## Locating a crystal with a set transverse speed of sound among crystals of space group P1

Among 13 crystals of space group P1, a transverse speed of sound of 1.6 km/s, within 0.1 km/s, is sought. Each candidate is calculated in turn with PET-OMAD-S in UPET.

The table gives the volume per atom of every candidate from earlier calculations.

| candidate | volume per atom (Å³) |
|---|---|
| Al3Ga2InSb6 | 29.7 |
| Cd2SiGeAsP3 | 22.2 |
| CdPb3Te2SeS | 28.5 |
| Si8GeSn | 21.4 |
| TaNbMo2As8 | 17.1 |
| TaNbSb2 | 20.7 |
| Te2Se7 | 25.5 |
| TiTaNbCN2 | 11.1 |
| GaIn5As2P4 | 25.3 |
| ZnCdHg10Te12 | 29.6 |
| Zn2SnPbSb2As2 | 28.5 |
| Te5Se | 30.2 |
| Ga7Sb3As2P2 | 24.1 |

Within crystals of space group P1, earlier results show volume per atom and transverse speed of sound mostly moving in opposite directions, a larger volume per atom with a lower transverse speed of sound. This guides the search. The first candidate is TiTaNbCN2, with a transverse speed of sound of 3.8 km/s. The value lies above the target, so Te2Se7 is chosen for its larger volume per atom, 25.5 Å³. It yields 2.0 km/s. Too high. Next is a crystal with a larger volume per atom: CdPb3Te2SeS, at 28.5 Å³. It gives 1.6 km/s. That is close enough to the target, and this crystal is the one looked for.